Biaxial strain in the (010) plane required for a given volume per atom in LaAuO2 (Pnnm)

Task: find the biaxial strain in the (010) plane at which LaAuO2 (Pnnm) has a volume per atom of 16.632 Å³ (tolerance 0.020 Å³). Calculations are run with PBEsol in VASP. No settings other than 0, +0.5, +1 and +1.5 % can be run.

Starting at 0 %, a value of 16.519 Å³ is found. Result so far: too low. It is known that stretching a crystal usually gives it more volume. Accordingly, +1 % was run next and gave 16.727 Å³. A straight line through the last two runs reaches the target at about +0.54 %. The nearest available setting, +0.5 %, gives 16.622 Å³. The result lies within the tolerance of the target, so the search was ended after three runs.